# Finding a target static permittivity among crystals that contain phosphorus

Among 10 crystals that contain phosphorus, one with a static permittivity of 11.08, within 0.60, was sought. Each candidate was calculated in turn with PBE+D3(BJ) in VASP.

Before the search, the minimum direct gap of each candidate was already known from earlier calculations:

```
candidate    structure  minimum direct gap (eV)
AlB2PN2             Cm                    1.903
PI3                R-3                    2.034
ZrPI              P3m1                    1.665
LiPO3              R3m                    3.342
AlPS4             P222                    2.629
AlBPN              R3m                    1.715
GaP        zinc blende                    1.852
SiPCl             Ima2                    1.579
GaAlP2            P3m1                    1.668
Al2PBrCl2         P2/m                    1.934
```

Among crystals that contain phosphorus, a larger minimum direct gap mostly went with a lower static permittivity in earlier results, and the search made use of this. First, ZrPI was calculated, giving 19.75. The value exceeded the target, so the search moved to a larger minimum direct gap, taking AlPS4 (2.629 eV). It gave 5.44. The value fell short of the target, so the search moved to a smaller minimum direct gap, taking PI3 (2.034 eV). It gave 10.31. A straight line through the last two results put the target at a minimum direct gap of about 1.940 eV. Of the crystals left, Al2PBrCl2 came nearest (1.934 eV), and it gave 5.71. The result for Al2PBrCl2 moved away from the target, against the rule of thumb, so the minimum direct gap was not all that mattered. The search continued. Being too low, this pointed to a crystal with a smaller minimum direct gap. The choice was GaAlP2, with 1.668 eV, and it gave 11.30. This crystal satisfied the target within the tolerance, and no further candidates were checked.